# Which strain along [1-100] under uniaxial stress gives W3MoSe6S2 (P3m1) the wanted mean nearest-neighbour distance

At which strain along [1-100] under uniaxial stress does W3MoSe6S2 (P3m1) reach a mean nearest-neighbour distance of 2.476 Å, to within 0.001 Å? This is settled by GFN1-xTB calculations run in tblite. Runs can be done at -3, -2, -1 and 0 % only.

At 0 %, the first calculation returns 2.497 Å. Current result is too high, and stretching a crystal usually moves its atoms apart. That points to -1 %, which comes out at 2.490 Å. Drawing a straight line through the two latest results puts the target at about -3.0 %, so -3 % is used as the nearest available setting. Result: 2.476 Å. That is within tolerance, so the search stops here.

Below is the full list of runs, kept in the order in which they were done.

```
strain (%),mean nearest-neighbour distance (Å)
0,2.497
-1,2.490
-3,2.476
```